Target: a band gap of 0.92 eV, within 0.10 eV. Candidates: 14 crystals that contain tellurium. Method: B1WC in VASP 6.6.1, one calculation at a time. A relaxation with r2SCAN preceded these calculations. The mean atomic mass is known for all of them. It is listed below.

| candidate | structure | mean atomic mass (u) |
|---|---|---|
| TlAgTe | Pnma | 146.62 |
| Mg2ZnCdTe4 | P3m1 | 92.10 |
| MgTe | R3m | 75.95 |
| MgTe | NiAs type | 75.95 |
| MgTe | zinc blende | 75.95 |
| GaAgTe2 | P-4m2 | 108.20 |
| CdCu2GeTe4 | I-4 | 102.82 |
| In4GeBi2Te | I-42m | 134.68 |
| Ga2TeSeS | Cc | 75.62 |
| In4GeP2Te | I-42m | 90.18 |
| Cu2HgSiTe4 | Pmn2_1 | 108.27 |
| MgTe | rock salt | 75.95 |
| Cd2TeSe | P-4m2 | 107.85 |
| MgTe | wurtzite | 75.95 |

The choice rests on earlier results for crystals that contain tellurium. In these, the band gap mostly falls as the mean atomic mass rises. Start with MgTe (NiAs type). Result: 1.68 eV. The result is above the target. So the next pick is Mg2ZnCdTe4, with a higher mean atomic mass of 92.10 u. It gives 2.00 eV. Mg2ZnCdTe4 breaks the rule of thumb. Its result lies further from the target. Other factors besides the mean atomic mass matter. The search continues. Since the result is too high, the next candidate has a higher mean atomic mass. This is Cu2HgSiTe4, with 108.27 u. Its result: 0.97 eV. This crystal matches the target 0.92 eV. The search stops after three runs.